## Si3N4 (I-43d): formation energy against share of Si replaced by Ge

For Si3N4 (I-43d), the formation energy depends on the share of Si replaced by Ge. This search finds the share of Si replaced by Ge that gives a formation energy of −0.124 eV/atom, within 0.050 eV/atom. The calculations are done with PBE in VASP 6.6.1. Runs are possible only at the following settings: 0, 16.7, 66.7, 83.3 and 100 %.

Run one uses 0 %. It yields −1.000 eV/atom. An extreme setting was used first. Its result is too low. This leaves the settings on one side only. The workflow selects 16.7 % from them and obtains −0.825 eV/atom. A linear estimate from the last two runs puts the target near 84 %. The closest setting that can be used is 83.3 %. It gives −0.145 eV/atom. The target of −0.124 eV/atom is reached within the tolerance. The search stops after three runs.

All runs from this workflow are collected in the following table. They appear in the order of execution.

| share replaced (%) | formation energy (eV/atom) |
|---|---|
| 0 | −1.000 |
| 16.7 | −0.825 |
| 83.3 | −0.145 |